This example shows how to search 11 crystals that contain cadmium for a band gap of 1.422 eV, to within 0.060 eV, by calculating the band gap of one candidate at a time with LDA in GPAW 26.7.0. The crystal structures used here had already been relaxed with r2SCAN, which is a different method. For every candidate we already know the mean atomic mass, as shown in the following table.

| candidate | mean atomic mass (u) |
|---|---|
| Ga2CdS4 (Ama2) | 54.30 |
| ZnCd2Se3 (I-4m2) | 87.85 |
| CdPbP2 (I-42d) | 95.39 |
| CdSnB4 (Pmmm) | 45.73 |
| CdAg2SnSe4 (Aem2) | 95.34 |
| BaCdSO (Cmcm) | 74.45 |
| CdTiO3 (R-3) | 41.65 |
| Zn2Cd3HgTe6 (Cm) | 119.51 |
| Nb2Cd3Bi4 (P-43m) | 151.00 |
| MgZn3Cd4O8 (Pm) | 49.88 |
| Cd2Hg2TeSeS2 (Amm2) | 112.09 |

A helpful pattern from earlier results on crystals that contain cadmium is that a higher mean atomic mass usually comes with a smaller band gap. We follow it when choosing.

First, CdAg2SnSe4: the calculation gives 0.000 eV.

Since the value is too low, we look for a lower mean atomic mass. CdTiO3 has 41.65 u, and its result is 2.889 eV.

If we draw a straight line through the last two results, the target falls at a mean atomic mass of roughly 68.91 u. The closest remaining candidate is BaCdSO (74.45 u), which gives 1.433 eV.

That is close enough to the target of 1.422 eV, so the search ends with this crystal.